# Adjusting the pressure to reach a required change in volume per atom of Rh (fcc)

At which pressure does the change in volume per atom of Rh (fcc) come to −1.838 %, within 0.100 %? This was determined from CHGNet 0.3.0 calculations in the chgnet package. Apart from 2.5, 5, 7.5 and 10 GPa, no settings are accessible to the runs.

The initial run was done at 2.5 GPa and yields −1.045 %. The first run was made at an extreme of the available settings, and its result was too high. Only settings on one side therefore remain, so 7.5 GPa was tried next. This gave −2.723 %. A straight line through the last two runs reaches the target at about 4.9 GPa. The nearest available setting is 5 GPa, which gives −1.874 %. That lies within the tolerance, and no further runs were needed.